## Finding a chosen maximum atomic spin moment in one of the films with (010) faces

The task is to find a crystal with a maximum atomic spin moment of 1.35 μB, within 0.07 μB, among 12 films with (010) faces. Calculations run one by one with PBE in the unnamed plane-wave code.

Table of mean nearest-neighbour distances, one per candidate, from earlier calculations:

| candidate | crystal structure | film | mean nearest-neighbour distance (Å) |
|---|---|---|---|
| Fe2CoPt(010) | Immm | 8.5 Å | 2.48 |
| La2NiSnO6(010) | P2_1/c | 11.6 Å | 2.12 |
| Fe3Co2B5(010) | – | 7 Å, Co at the surface | 1.92 |
| VNi2Pd2Si2Ge(010) | – | 12 Å, V at the surface | 2.39 |
| Fe6CoCu(010) | – | 8 Å, Cu at the surface | 2.43 |
| KEuAl2Au2(010) | Cm | 4.9 Å | 2.79 |
| TiRuO4(010) | Cmmm | 10.0 Å | 1.92 |
| Fe3Se4(010) | C2/m | 6.8 Å | 2.31 |
| Li2VO3(010) | Cc | 12.7 Å | 1.86 |
| Fe3Co(010) | Cmmm | 6.0 Å | 2.43 |
| ZrVW2Si4(010) | – | 10 Å, V at the surface | 2.48 |
| LiLa2RuO6(010) | P2_1/c | 8.7 Å | 2.02 |

For films with (010) faces, earlier results link mean nearest-neighbour distance and maximum atomic spin moment. A larger mean nearest-neighbour distance mostly means a larger maximum atomic spin moment. The next candidate is chosen on that basis. The search starts with KEuAl2Au2(010), which gives 6.87 μB. The result is above the target. Li2VO3(010) has a smaller mean nearest-neighbour distance (1.86 Å) and is tried next. It gives 1.10 μB. Too low. So the next pick has a larger mean nearest-neighbour distance. Fe3Co2B5(010), with 1.92 Å, gives 1.31 μB. This crystal fits. The search is complete after three runs.